The question is which of 10 crystals that contain antimony has an estimated Vickers hardness of 4.12 GPa, within 0.07 GPa. It is answered by calculating the estimated Vickers hardness of the candidates one by one, with PET-OMAD-S+D3(BJ) in UPET 0.3.1. For each candidate, the bulk modulus has been calculated before. The values are as follows.

| candidate | bulk modulus (GPa) |
|---|---|
| Ga4SbAs2P (P-42m) | 68.0 |
| In6SbAs4P (Pm) | 57.2 |
| InSb (zinc blende) | 37.1 |
| AlSb (wurtzite) | 54.6 |
| Al3InSb2As2 (C2) | 59.5 |
| AlGa4Sb5 (R3m) | 53.6 |
| Al2SbAs (P3m1) | 62.2 |
| Al2InSb2As (I-4m2) | 56.9 |
| Ga2SbAs (P-4m2) | 61.9 |
| AlIn2Sb3 (C222_1) | 48.6 |

Earlier results for crystals that contain antimony show that those with a higher bulk modulus mostly have a higher estimated Vickers hardness. This is used to guide the choice of the next candidate. The search is started with AlGa4Sb5. Its estimated Vickers hardness comes out as 4.00 GPa. This result is too low, so a crystal with a higher bulk modulus is chosen next: AlSb, whose bulk modulus is 54.6 GPa. It gives 4.15 GPa. The target, 4.12 GPa, is met within the tolerance, so the search ends with this crystal after two runs.